Finding the biaxial strain in the (0001) plane that gives WMoS4 (P-6m2) the wanted volume per atom

This entry tracks the search for the biaxial strain in the (0001) plane that brings the volume per atom of WMoS4 (P-6m2) to 18.498 Å³, within 0.060 Å³, using MACE-MPA-0+D3(BJ) calculations in MACE. The available runs cover -2.4, -1.2, 0, +1.2 and +2.4 %, and nothing in between or beyond.

The search begins at 0 %, with a result of 17.871 Å³.

The value so far is too low. Since stretching a crystal usually gives it more volume, the next setting to try is +1.2 %, which gives 18.197 Å³.

Going by a straight line through the last two runs, the target should be at about +2.3 %. Running at the nearest setting, +2.4 %, gives 18.524 Å³.

That counts as a match for the target, and the search ends here after three runs.

All runs mentioned so far are collected below, in the order they were carried out.

| strain (%) | volume per atom (Å³) |
|---|---|
| 0 | 17.871 |
| 1.2 | 18.197 |
| 2.4 | 18.524 |